## Using share of P replaced by Sb to adjust the density of ZnSnP2 (I-42d)

For ZnSnP2 (I-42d), the density depends on the share of P replaced by Sb. We look for the setting that gives 4.560 g/cm³, within 0.060 g/cm³, using r2SCAN in the unnamed code. Not every setting can be computed. The runs are limited to 0, 25, 50, 75 and 100 %.

The search begins at 75 %, and this run gives 5.463 g/cm³. The result is too high, but one point alone does not show the direction. A second run at 50 % gives 5.240 g/cm³. That step brought us closer but did not reach the target. We go on to 25 % and obtain 4.919 g/cm³. The direction was right and the step too short. A run further on, at 0 %, gives 4.519 g/cm³. This meets the target of 4.560 g/cm³ within the tolerance. The search took four runs.

For reference, all of these runs are collected in the table that follows. They appear in the order in which they were carried out.

| share replaced (%) | density (g/cm³) |
|---|---|
| 75 | 5.463 |
| 50 | 5.240 |
| 25 | 4.919 |
| 0 | 4.519 |